Finding the biaxial strain in the (0001) plane that gives HfTiC (R3m) a chosen strain normal to the plane

Let's find the biaxial strain in the (0001) plane at which the strain normal to the plane of HfTiC (R3m) hits 0.366 %, within 0.070 %. We use MACE with MACE-MPA-0 for each run. Keep in mind that runs are possible only at -1, -0.5, +0.5 and +1 %, and at no other setting.

A first run at +0.5 % gives -0.338 %. The value so far is too low. We know that a crystal that is stretched in a plane usually gets thinner across it, so the next setting should be on the side this points to. That is -1 %, and it gives 0.721 %.

From the last two runs, a linear estimate says about -0.50 %. We go to -0.5 %, as close as we can get, and the result is 0.353 %. This is close enough to 0.366 %, and we can stop after three runs.